## Screening crystals of two elements for a target minimum direct gap

The task is to find which of 12 crystals of two elements has a minimum direct gap of 1.61 eV, within 0.10 eV. We shall calculate the minimum direct gap with RPBE in GPAW, taking one candidate after another.

The table below lists the volume per atom of each candidate, taken from earlier calculations.

| candidate | structure | volume per atom (Å³) |
|---|---|---|
| AlH3 | Pnnm | 10.00 |
| SnO2 | I4_1/amd | 14.40 |
| Al2O3 | R-3c | 9.03 |
| InP | zinc blende | 27.09 |
| SiGe | zinc blende | 22.58 |
| CaC2 | I4/mmm | 16.91 |
| BeTe | wurtzite | 23.33 |
| TiC | zinc blende | 13.50 |
| SiGe | P-6m2 | 22.55 |
| HfO2 | rutile | 13.15 |
| TiO2 | P4_2/nmc | 10.78 |
| Si3Ge | Fmm2 | 22.94 |

We can use earlier results for crystals of two elements here: those with a larger volume per atom mostly have a smaller minimum direct gap, so this guides the choice.

The first candidate is AlH3. Its minimum direct gap comes out as 3.47 eV. We are above the target, so we go to SnO2, whose volume per atom is larger at 14.40 Å³. This gives 1.64 eV. The result is near enough to 1.61 eV, and this crystal is the one we wanted.